## Search for a specified elastic constant C12 in crystals of space group R-3m that contain oxygen

Which of 8 crystals of space group R-3m that contain oxygen has an elastic constant C12 of 49.3 GPa, within 5.0 GPa? We answer this by calculating the elastic constant C12 of one candidate after another with WC in SIESTA.

The following table lists the mean nearest-neighbour distance of the candidates, taken from earlier calculations.

\begin{tabular}{lr}
\hline
candidate & mean nearest-neighbour distance (Å) \\
\hline
Mg3ZnO4 & 2.1160 \\
Cu7AgO4 & 1.8476 \\
Ba2CaB2O6 & 1.7318 \\
Sn2SeO3 & 2.2287 \\
MgHgO2 & 2.0221 \\
Na7AgO4 & 2.1209 \\
NiO & 2.0669 \\
Pb2SO & 2.7107 \\
\hline
\end{tabular}

For crystals of space group R-3m that contain oxygen, earlier results indicate that the elastic constant C12 is mostly lower where the mean nearest-neighbour distance is larger. This trend guides the search.

1. For Cu7AgO4, the first candidate, the elastic constant C12 comes out as 171.6 GPa.
2. This is above the target, so a crystal with a larger mean nearest-neighbour distance is next: Sn2SeO3, with 2.2287 Å. It gives 41.6 GPa.
3. A straight line through the last two results puts the target at a mean nearest-neighbour distance of about 2.2061 Å. Of the remaining candidates, Na7AgO4 comes nearest (2.1209 Å), and it gives 32.3 GPa.
4. The value for Na7AgO4 lies further from the target than expected from the mean nearest-neighbour distance. This shows that the mean nearest-neighbour distance is not all that counts. The search proceeds. Being below the target, the result calls for a smaller mean nearest-neighbour distance. The next candidate, MgHgO2 at 2.0221 Å, gives 47.7 GPa.

With a result matching 49.3 GPa, this crystal is the one sought, identified after four runs.